## Which biaxial strain in the (001) plane gives BaCaTi2O6 (Imm2) the wanted effective electron mass

Question: at which biaxial strain in the (001) plane does the effective electron mass of BaCaTi2O6 (Imm2) reach 1.49 mₑ, within 0.06 mₑ? Calculations with PBEsol in VASP answer it. Runs are available only at -2, -1, 0, +1 and +2 %.

At 0 %, the first run gives 0.89 mₑ. The value is below the target. With one run the direction is not known, so the second run is at +2 %. Result: 2.03 mₑ. A linear estimate from the last two runs puts the target at about +1.1 %. The next run is at +1 %, the nearest setting. Result: 1.47 mₑ. That is close enough to 1.49 mₑ. Search done after three runs.

For reference, the table repeats all runs in the order they were carried out.

```
strain (%)  electron mass (mₑ)
0                         0.89
2                         2.03
1                         1.47
```